We asked at which biaxial strain in the (0001) plane the mean nearest-neighbour distance of ScAl2N3 (P3m1) reaches 1.946 Å, to within 0.001 Å, and answered this with PBE calculations in ABINIT. Only the settings -1, 0, +1 and +2 % are accessible in these calculations.

A first run at 0 % gives 1.938 Å. Our value is too low. We know that stretching a crystal usually moves its atoms apart, so the next setting to try is +1 %, and it yields 1.942 Å.

Fitting a straight line to the last two points gives an estimate of about +2.0 %. The next run is at the nearest available setting, +2 %, and gives 1.946 Å. This value is close enough to the target of 1.946 Å, and no further runs are needed.